### Choosing among crystals that contain thorium to match a set minimum direct gap

This page records a search among 10 crystals that contain thorium for a minimum direct gap of 0.45 eV, with a tolerance of 0.10 eV. Each candidate is calculated in turn with PBEsol in the unnamed code.

Earlier calculations give the following mean nearest-neighbour distances for the candidates.

| candidate | mean nearest-neighbour distance (Å) |
|---|---|
| ThCdSe3 (Cmcm) | 2.80 |
| ThGeO4 (I4_1/amd) | 1.86 |
| ThSe2 (Pnma) | 2.95 |
| ThNiSn (half-Heusler) | 2.81 |
| ThHfSi2O8 (I-4m2) | 1.74 |
| ThKCuS3 (Cmcm) | 2.54 |
| ThO2 (Pnma) | 2.33 |
| Th2PIO2 (P4mm) | 2.60 |
| ThS2 (Pnma) | 2.82 |
| ThRbCuS3 (Cmcm) | 2.56 |

For crystals that contain thorium, previous results suggest that the minimum direct gap is usually smaller when the mean nearest-neighbour distance is larger. This steers the search. Starting with ThS2, the result is 0.74 eV. This is above the target, so we move to a crystal with a larger mean nearest-neighbour distance, namely ThSe2 (2.95 Å), which gives 0.39 eV. This crystal is the one sought, which ends the search after two runs.